We search 12 films with (11-20) faces for an electron affinity of 3.0 eV, within 0.1 eV. One candidate is calculated at a time, with PBE in CP2K 2026.2. The structures used here come from an earlier relaxation with LDA.

The following table gives the known band gap of the candidates. All values are from earlier calculations.

| candidate | crystal structure | film | band gap (eV) |
|---|---|---|---|
| Al2Ga3As2P3(11-20) | R3m | 7.8 Å | 1.166 |
| CaZn2Sb2(11-20) | P-3m1 | 8.7 Å | 0.703 |
| Al2CO(11-20) | P-6m2 | 3.4 Å | 2.613 |
| Hg2AsI(11-20) | R3m | 4.4 Å | 2.187 |
| Ga3SbAsP(11-20) | P3m1 | 4.0 Å | 1.530 |
| Zn3Cd2Se2S3(11-20) | R3m | 3.9 Å | 2.502 |
| Al2InBSb4(11-20) | R3m | 8.4 Å | 0.588 |
| LuScO3(11-20) | P3m1 | 5.1 Å | 2.622 |
| Ga5AsP2N2(11-20) | R3m | 7.2 Å | 1.065 |
| MgZn2O3(11-20) | P3m1 | 6.4 Å | 1.885 |
| CdHgTeS(11-20) | P3m1 | 8.7 Å | 1.158 |
| NaCNO(11-20) | R3m | 6.9 Å | 4.698 |

For films with (11-20) faces, earlier results link the two properties. Those with a larger band gap mostly have a smaller electron affinity. The next candidate is chosen on this basis.

The first candidate is Ga5AsP2N2(11-20). Its electron affinity comes out as 4.1 eV. This is too high. So a crystal with a larger band gap is next: Zn3Cd2Se2S3(11-20), with 2.502 eV. It gives 3.4 eV. Above the target, so we move to a larger band gap. LuScO3(11-20) has 2.622 eV and gives 1.4 eV. The result is below the target. Next is Al2CO(11-20), whose band gap is smaller, at 2.613 eV. It gives 3.0 eV. This is the crystal the search looked for.